For Pb3Te2S (I4/mmm), the question is which biaxial strain in the (001) plane gives a band gap of 0.50 eV within 0.01 eV. It is answered with PBE calculations, run in VASP. Runs are possible at -1.6, -0.8, 0, +0.8 and +1.6 %, and not at any setting in between.

At 0 %, the first run yields 0.40 eV. With the result too low and only one point so far, a second run at +1.6 % is needed. It yields 0.50 eV. The target, 0.50 eV, is reached within the tolerance, so the search ends.